We look for the biaxial strain in the (11-20) plane that gives SiGe3 (R3m) a volume per atom of 23.963 Å³, to within 0.090 Å³, using PBE in CP2K. The only settings we can calculate are -2.4, -1.2, 0, +1.2 and +2.4 %.

At 0 % the calculation returns 22.999 Å³. The value so far is too low. Since stretching a crystal usually gives it more volume, the next run moves to +2.4 %, which gives 23.901 Å³. That is within the tolerance. The search takes two runs in total.